### Tuning the ionisation energy of ZrHfSe2S2 (single layer) by biaxial strain in its plane

The question addressed is which biaxial strain in its plane gives ZrHfSe2S2 (single layer) an ionisation energy of 6.16 eV to within 0.02 eV. The answer comes from a series of HSE03 calculations in VASP. These calculations start from structures relaxed in a preceding step with PBEsol. No runs can be made between the listed settings, which are -2, -1, 0, +1 and +2 %.

The initial run is made at 0 % and returns 6.22 eV. This is too high, and a single run does not show which way the setting should move, so a second run follows at −2 %. It gives 6.00 eV. From the last two points, a linear estimate places the target at roughly −0.5 %. The run at −1 %, the closest setting on offer, returns 6.12 eV. The search ends without a setting that satisfies the tolerance. Its best result comes from −1 %, at 6.12 eV. Since the target of 6.16 eV falls between the values for the adjacent settings −1 % and 0 %, a linear estimate between them puts the matching setting near −0.6 %.